This section describes a search among 16 crystals that contain nitrogen for a density of 3.97 g/cm³, with a tolerance of 0.30 g/cm³. Calculations are performed with MACE-MPA-0 in MACE, one candidate at a time.

Known values of the mean atomic mass for the candidates are collected in the table below.

| candidate | structure | mean atomic mass (u) |
|---|---|---|
| In3BN4 | P-43m | 51.4 |
| YScInN3 | P2/m | 48.5 |
| CaLiN | Pnma | 20.3 |
| In4AsN3 | Amm2 | 72.0 |
| Al2Ga2PN3 | Fmm2 | 33.3 |
| Pt2IN | P-4m2 | 132.8 |
| NiSiN2 | P3m1 | 28.7 |
| KNbNCl | P-6m2 | 45.4 |
| In5AsP3N | R3m | 75.6 |
| HfNb2N3 | P-3m1 | 67.7 |
| AlIn2N3 | Cmc2_1 | 49.8 |
| La3Ta2N3O4 | I-4m2 | 73.7 |
| Y3ScGaInN6 | Cm | 48.4 |
| Hf4CN3 | Cmmm | 96.0 |
| ZrHf2Si3N8 | P1 | 46.0 |
| ScAl3Ga2N6 | P3m1 | 29.1 |

Among crystals that contain nitrogen, earlier results show that the density is mostly higher where the mean atomic mass is higher. The candidates are chosen with this in mind. For AlIn2N3, the first candidate, the calculated density is 5.90 g/cm³. A lower mean atomic mass is sought in the next candidate because the last result lies above the target. This leads to ScAl3Ga2N6, with 29.1 u, which gives 4.15 g/cm³. The target is thereby met within the tolerance, and this crystal is taken as the one looked for.